Finding a crystal with a chosen refractive index among crystals of four elements

To find which of 13 crystals of four elements has a refractive index of 2.126 within 0.030, I calculated the refractive index for one candidate at a time with r2SCAN in the unnamed plane-wave code.

The minimum direct gap of every candidate is available from previous calculations, listed below.

```
candidate	structure	minimum direct gap (eV)
Ba2ZrSnO6	Fm-3m	4.84
AlGa3In2N6	P31m	1.66
Al2Ag2SeS3	C2	2.32
Sc2TiSnO7	Cm	4.79
Ba2ZnWO6	Fm-3m	3.54
Zn2BeSe2S	P3m1	2.53
Sc3GaIn2N6	R3	2.01
Ba2CuO2F	R-3m	2.55
In2SiGeO7	Cm	3.19
ZnGa2SiN4	I-42m	3.01
ZrHf2Pb3O9	Pmm2	3.09
AlGaCu2S4	I-42m	1.31
KLaHf2O6	Amm2	4.28
```

Earlier results for crystals of four elements show that those with a larger minimum direct gap mostly have a lower refractive index. That is a useful guide when choosing the next candidate.

For Sc2TiSnO7, the first one tried, the refractive index is 1.971.

The result is below the target, so I moved to a crystal with a smaller minimum direct gap, namely KLaHf2O6 (4.28 eV). That gives 2.056.

A straight line through the last two results puts the target at a minimum direct gap of about 3.86 eV. Of the remaining candidates, Ba2ZnWO6 comes nearest (3.54 eV), and it gives 2.137.

So this crystal is the one, found after three runs.